# On the strain along [100] under uniaxial stress needed for a given band gap in ScAl3Ga4N8 (Pm)

To find the strain along [100] under uniaxial stress that brings the band gap of ScAl3Ga4N8 (Pm) to 2.644 eV within 0.007 eV, runs with PBEsol in VASP 6.6.1 are made at several settings. Runs could be performed at -3, -2, -1 and 0 % and at no other settings.

The search begins at 0 %, which gives 2.721 eV.

With the first run placed at the extreme end of the range and its result too high, the search could only move in one direction. -1 % was therefore tried next, giving 2.689 eV.

On a straight line through the two latest results, the target falls at about -2.4 %, and the run at -2 %, the nearest available setting, gives 2.640 eV.

The result falls within the tolerance, which concluded the search.